Exercise: at which strain along [11-20] under uniaxial stress does the transverse strain of CoNiSi4 (R-3m) reach -0.293 %, within 0.060 %? Calculations with PBEsol in VASP answer this. We may compute the crystal at -2, -1, +1 and +2 % and at no other setting.

A first run at -2 % yields 0.641 %.

So far the result is too high, and a crystal that is stretched in one direction usually shrinks across it. This points to +1 %, which gives -0.282 %. The result meets the target -0.293 % within the tolerance, so no further run is needed.